# Finding the biaxial strain in the (110) plane that gives BeO (P4_2/mnm) a wanted band gap

We look for the biaxial strain in the (110) plane that brings the band gap of BeO (P4_2/mnm) to 6.54 eV, allowing a deviation of 0.04 eV. The runs are PBEsol calculations carried out in the unnamed code. Calculations are available only at 0, +1.5, +3 and +4.5 %, so the answer has to be chosen from among these settings.

The search opens with a run at 0 %, which gives 7.09 eV. We started at one end of the available settings, and the value there is too high. Only the settings on the opposite side can help, so the next run uses +1.5 % and yields 6.82 eV. Drawing a straight line through the last two results, we expect the target near +3.1 %. We therefore run at +3 %, the closest available setting, and obtain 6.54 eV. With this result inside the tolerance, the search is finished.